The share of Br replaced by Cl at which CsPbBr3 (cubic perovskite) has a band gap of 1.40 eV (tolerance 0.06 eV) is determined from a series of LDA calculations with VASP 6.6.1. Calculations are available only at 0, 33.3, 66.7 and 100 %.

An initial calculation at 33.3 % gives 1.19 eV.
The value falls short of the target. One run does not show which way to go, so the next is at 0 %, giving 1.16 eV.
The value moved away from the target. A run at 100 %, on the opposite side, gives 1.52 eV.
The straight line through the previous two results meets the target at roughly 67 %, so the next run is at 66.7 %, the closest setting available. It gives 1.22 eV.
The search ends without a match. Settings 66.7 % and 100 % are neighbours and their results enclose 1.40 eV, yet both fall outside the tolerance. Closest: 100 %, 1.52 eV. Interpolated setting for the target: about 87 %.

The following table lists all runs, ordered by time of execution.

| share replaced (%) | band gap (eV) |
|---|---|
| 33.3 | 1.19 |
| 0 | 1.16 |
| 100 | 1.52 |
| 66.7 | 1.22 |